Finding the biaxial strain in the (100) plane that gives Si2GeSn3N8 (Pm) a chosen volume per atom

The volume per atom of Si2GeSn3N8 (Pm) is to be brought to 13.999 Å³, within 0.030 Å³, by a suitable choice of biaxial strain in the (100) plane. The calculations use PBE in VASP. The choice is limited to -1, 0, +1 and +2 %, since these are the only settings at which runs can be made.

A first run is made at 0 %. It gives 13.829 Å³. Here the value is too low, and stretching a crystal usually gives it more volume. This points to +1 % as the next setting, which yields 14.001 Å³. Since this falls within the tolerance, the search is complete after two runs.